Target: a formation energy of -3.263 eV/atom, within 0.100 eV/atom, for one of 10 crystals that contain niobium. Calculations are done one at a time with r2SCAN in VASP 6.6.1. Earlier calculations give the mean nearest-neighbour distance of each candidate:

```
candidate,structure,mean nearest-neighbour distance (Å)
TaNbBi2O8,P2/c,1.937
TaNb2N3,P-6m2,2.227
Ti2NbN3,I4/mmm,2.110
Y3NbO7,Cmmm,2.091
Ta3Nb2,I4/mmm,2.858
YTaNbAlO8,P2,1.929
ZrNbO4,Pmmn,2.051
NbVO4,P-42_1m,1.962
NbCo2,cubic Laves,2.494
NbAl2Ru,I-4m2,2.771
```

For crystals that contain niobium, earlier results link a larger mean nearest-neighbour distance with a higher formation energy in most cases. Candidates are picked with this in mind.

Run 1 is Ta3Nb2. Result: -0.003 eV/atom.

The result is above target. Next comes ZrNbO4, whose mean nearest-neighbour distance is smaller at 2.051 Å, and it gives -3.181 eV/atom.

That matches. Search done after two runs.